We want to find which of 9 films with (010) faces that contain nitrogen has an ionisation energy of 4.1 eV, within 0.1 eV. We calculate the ionisation energy for one candidate at a time with LDA in SIESTA. We first relax all structures with PBE and then carry out the calculations on them.

The following table shows the band gap of the candidates, which earlier calculations provide.

| candidate | crystal structure | film | band gap (eV) |
|---|---|---|---|
| Y2Sc3AlN6(010) | C2/m | 14.6 Å | 0.37 |
| Si2GeN4(010) | P2_1/m | 4.5 Å | 0.54 |
| YScN2(010) | C2/m | 8.3 Å | 0.28 |
| Si2N2O(010) | Cmc2_1 | 5.5 Å | 2.49 |
| Sc2AlInN4(010) | C2/m | 7.9 Å | 0.62 |
| Ga3InN4(010) | Cm | 8.3 Å | 1.04 |
| MgSiN2(010) | Pna2_1 | 13.0 Å | 3.02 |
| Al2GaInN4(010) | Cm | 8.1 Å | 1.40 |
| Ge2SiN4(010) | P2_1/m | 6.1 Å | 1.26 |

For films with (010) faces that contain nitrogen, earlier results link a larger band gap to a higher ionisation energy in most cases, and this guides the choice.

1. For the first candidate, Ga3InN4(010), we obtain 5.8 eV.
2. To bring the result down, we look for a crystal with a smaller band gap. YScN2(010), at 0.28 eV, gives 2.9 eV.
3. From a linear estimate based on the last two results, we expect the target near a band gap of 0.59 eV. The nearest remaining candidate is Sc2AlInN4(010), at 0.62 eV, which yields 4.1 eV.

This matches 4.1 eV within the tolerance, so the search ends here after three runs.